The question is which biaxial strain in the (001) plane gives ZrNbPb2O6 (P4/mmm) a mean nearest-neighbour distance of 2.18 Å, to within 0.01 Å, and it is answered by PBE calculations in VASP. Calculations are available only at -4.5, -3, -1.5 and 0 %, so the answer has to be chosen from among these settings.

At 0 %, the first run gives a value of 2.22 Å. As the value we have is too high, we use the fact that stretching a crystal usually moves its atoms apart to decide where to go next. This points to -1.5 %, for which the calculation gives 2.21 Å. This moved towards the target but fell short, so we go further, to -3 %, and obtain 2.18 Å. Since this lies within the tolerance of the target value, we stop here, having made three runs in total.

The table below lists every run described above, in the order in which it was carried out.

\begin{tabular}{lr}
\hline
strain (\%) & mean nearest-neighbour distance (Å) \\
\hline
0 & 2.22 \\
-1.5 & 2.21 \\
-3 & 2.18 \\
\hline
\end{tabular}